The question is at which strain along [0001] under uniaxial stress the mean nearest-neighbour distance of SrCaTeS (R3m) reaches 3.032 Å, to within 0.001 Å. We answer it by calculation with PBE in Quantum ESPRESSO. We should keep in mind that runs can only be made at the following settings: -2, -1, 0, +1 and +2 %.

We begin at 0 % and obtain 3.036 Å. The value so far is too high. Since stretching a crystal usually moves its atoms apart, the next setting should lie on the side this indicates, and so we take -2 %, which gives 3.029 Å.

The straight line through the two most recent results crosses the target close to -1.1 %. So we run at -1 %, the nearest setting, and get 3.032 Å. This is within the tolerance, and the search is complete after three runs.